### Controlling the lattice parameter a of TaNbN2 (P-6) through the share of Nb replaced by V

The question addressed here was at which share of Nb replaced by V the lattice parameter a of TaNbN2 (P-6) would equal 5.148 Å to within 0.007 Å. It was answered with PBE calculations in VASP. The grid of settings comprised 0, 33.3, 66.7 and 100 % only.

A first calculation was made at 100 % and gave 5.090 Å.

The starting run was made at the end of the available range, and its value was too low. Only settings on one side were left, and 66.7 % was tried next. It gave 5.150 Å. The result met the target of 5.148 Å within the tolerance, so no further runs were made.